The question is which of 11 crystals that contain boron reaches a Young's modulus of 115 GPa, give or take 20 GPa. Each candidate gets its own PET-OMAD-S calculation in UPET. Earlier calculations give us the formation energy for each candidate, listed here:

| candidate | structure | formation energy (eV/atom) |
|---|---|---|
| HfAl3B8 | P6/mmm | -0.251 |
| In2B3As5 | Imm2 | 0.139 |
| AlIn6BP6N2 | Imm2 | -0.114 |
| Al2B6AsP7 | P3m1 | -0.224 |
| GaCuBTe4 | I-4 | 0.015 |
| LiB2C4 | Amm2 | -0.038 |
| ZrTi2B6 | R-3m | -1.076 |
| Ta4B3 | R3m | -0.506 |
| Ti2NbB6 | R-3m | -1.029 |
| ScZr3B2C4 | Amm2 | -0.715 |
| TiV2B6 | R-3m | -0.904 |

So to pick the next candidate, we lean on what earlier results show for crystals that contain boron: those with a higher formation energy mostly have a lower Young's modulus.

Starting with LiB2C4, the result is 189 GPa. Too high. Next is In2B3As5, whose formation energy is higher at 0.139 eV/atom, and it gives 127 GPa. So the search stops here: this crystal is the one, found after two runs.